The question is which share of In replaced by Al brings the lattice parameter b of Mg5In2 (C2/m) to 6.2369 Å, within 0.0080 Å. Calculations with PBE in VASP answer it. The available settings are 0, 25, 50, 75 and 100 %. No others can be run.

First setting: 75 %. Result: 6.1105 Å. This undershoots the target. A second setting, 100 %, tests the direction. The result is 6.0754 Å. Wrong direction. The next setting, 50 %, lies on the other side. It yields 6.1430 Å. The direction was right, the step too short. So the search continues to 25 %. The result is 6.1947 Å. Fitting a straight line to the last two points puts the target at about 5 %. The run at 0 %, the nearest option, gives 6.2327 Å. This meets the target of 6.2369 Å within the tolerance. The search stops after five runs.